Question: at which pressure does the volume per atom of ScN (rock salt) reach 11.35 Å³, within 0.02 Å³? Answered by calculations with r2SCAN in GPAW 26.7.0. Only the following settings are open for runs: 0, 1.5, 3 and 6 GPa.

Starting at 0 GPa, the result is 11.38 Å³. Value too high at this point. Because pressure lowers the volume per atom, the correction points toward 3 GPa. Run at 3 GPa: 11.22 Å³.

Bracket 0 GPa to 3 GPa. Intermediate run at 1.5 GPa: 11.30 Å³. 0 GPa and 1.5 GPa are adjacent settings. The target 11.35 Å³ lies between their results, but neither is within tolerance. Closest: 0 GPa, with 11.38 Å³. Linear interpolation between the two reaches the target at about 0.6 GPa.

Runs, in chronological order:

```
pressure (GPa)  volume per atom (Å³)
0                              11.38
3                              11.22
1.5                            11.30
```